Finding the strain along [111] under uniaxial stress that gives Ba2YNbO6 (Fm-3m) a chosen volume per atom

This section determines the strain along [111] under uniaxial stress that brings the volume per atom of Ba2YNbO6 (Fm-3m) to 15.333 Å³ within 0.007 Å³. The calculations use PET-OMat-S+D3(BJ) in UPET 0.3.1. Our calculations admit no settings other than -0.75, 0, +0.75 and +1.5 %.

A first calculation at +1.5 % returns 15.429 Å³. So far the value is too high. Given that stretching a crystal usually gives it more volume, the search turns to +0.75 %, where the calculation yields 15.381 Å³. Drawing a straight line through the last two results, we expect the target at about 0.00 %. The nearest setting we can use is 0 %, which yields 15.331 Å³. Here the result reaches the target of 15.333 Å³ within the tolerance, and the search ends.